### Tuning the density of CdTe (zinc blende) by pressure

For CdTe (zinc blende), I need the pressure that brings the density to 5.84 g/cm³, within 0.03 g/cm³. The runs use r2SCAN in VASP 6.6.1. My choice is limited to 0, 1, 2, 3 and 4 GPa.

The first run, at 0 GPa, gives 5.65 g/cm³. The value so far is too low. Since pressure raises the density, I moved to 1 GPa, which gave 5.78 g/cm³. The last step went the right way, only not far enough. At 2 GPa the result is 5.91 g/cm³. I found no setting within the tolerance. Between the neighbours 1 GPa and 2 GPa the result passes 5.84 g/cm³, at about 1.5 GPa if I draw a straight line. The nearer of the two is 1 GPa, with 5.78 g/cm³.